We want to find the biaxial strain in the (0001) plane at which the density of ScBiO3 (R3c) comes to 7.44 g/cm³, to within 0.01 g/cm³, and use PET-MAD-S 1.6 calculations in UPET 0.3.1 for this purpose. Runs exist for -1.5, -1, -0.5 and 0 % and for no other settings, so the question has to be answered on this grid.

The first run, at -0.5 %, gives 7.39 g/cm³.

Our current result is too low. We know from physics that stretching a crystal usually lowers its density. This points to -1 % as the next setting, and the calculation gives 7.43 g/cm³. This is within the tolerance of the target, so the search ends here.